For Al2O3 (R-3c), the goal is a transverse strain of 0.22 % within 0.04 %, and the strain along [1-100] under uniaxial stress that gives it is sought through rigid-ion Morse calculations in LAMMPS. Runs are possible at -1.6, -0.8, +0.8 and +1.6 % only, so the answer has to be one of these settings.

With the setting at −1.6 %, the first result is 0.45 %.

With the value too high, the choice of the next setting follows from the fact that a crystal that is stretched in one direction usually shrinks across it. It is −0.8 %, with a result of 0.22 %.

That result lies close enough to 0.22 %, so no further run is needed.